### Choosing among silicon-doped crystals by their substitution energies

Which of 12 silicon-doped crystals has a substitution energy of -0.7 eV, within 0.1 eV? The substitution energy is calculated with PET-OMat-S in UPET, one candidate at a time. The table below lists the change in volume per atom of every candidate, taken from earlier calculations.

| candidate | crystal structure | defect | change in volume (%) |
|---|---|---|---|
| MgAgSb | P4/nmm | Si-doped, cell of 24 atoms | -2.14 |
| Al5BN6 | R3 | Si-doped, cell of 48 atoms | 1.41 |
| GaAlP2 | I-42d | Si-doped, cell of 32 atoms | -0.81 |
| Al2GaN3 | P3m1 | Si-doped, cell of 24 atoms | -2.43 |
| LaTaN2O | Fmmm | Si-doped, cell of 30 atoms | 4.53 |
| Li3BN2 | P4_2/mnm | Si-doped, cell of 24 atoms | 5.43 |
| GaIn2As2P | P3m1 | Si-doped, cell of 24 atoms | -2.22 |
| AlCuS2 | I-42d | Si-doped, cell of 32 atoms | -0.66 |
| GaSb | zinc blende | Si-doped, cell of 32 atoms | 0.09 |
| TiPdGe | P-62m | Si-doped, cell of 27 atoms | -0.50 |
| Cu2ZnSnSe4 | I-4 | Si-doped, cell of 32 atoms | 3.14 |
| TaAs | I4_1md | Si-doped, cell of 36 atoms | -0.18 |

For silicon-doped crystals, earlier results show that change in volume per atom and substitution energy mostly rise together: a larger change in volume per atom usually means a higher substitution energy. The choice follows from this.

For the first candidate, Si-doped LaTaN2O, the calculation gives 5.6 eV. This is too high, so the next candidate should have a smaller change in volume per atom: Si-doped Al2GaN3, with -2.43 %. It gives -0.7 eV. The search is therefore complete after two runs, and this crystal is the answer.